The question here is which biaxial strain in the (11-20) plane gives Al2Ga2InN5 (R3m) a volume per atom of 12.121 Å³, to within 0.020 Å³. Calculations with PET-OMat-S, run in UPET, are used to answer it. Calculations are available only at the following settings: -2.4, -1.6, -0.8 and 0 %.

Starting at −1.6 %, the result is 11.841 Å³. So far the result is too low. It is known that stretching a crystal usually gives it more volume. The search therefore continues with −0.8 %, and the calculation returns 11.976 Å³. A linear estimate from the last two points puts the target near +0.06 %, so the run is made at 0 %, the closest setting available, and gives 12.118 Å³. With 12.118 Å³, the run at 0 % meets the target. The answer is therefore 0 %, found after three runs.